Tuning the mean nearest-neighbour distance of Ba2TiPbO6 (P4/mmm) by pressure

Target: mean nearest-neighbour distance of Ba2TiPbO6 (P4/mmm) at 2.1770 Å ± 0.0020 Å. Variable: pressure. Method PBE, program unnamed. Runs are available only at 0, 2.5, 5, 7.5 and 10 GPa.

Run 1, at 0 GPa: 2.1995 Å. Because pressure usually brings the atoms closer together, a value that is too high calls for a step toward 2.5 GPa. Run at 2.5 GPa: 2.1880 Å. Estimate by straight line: 4.9 GPa. Next run at 5 GPa: 2.1774 Å. That meets the tolerance. No further runs needed.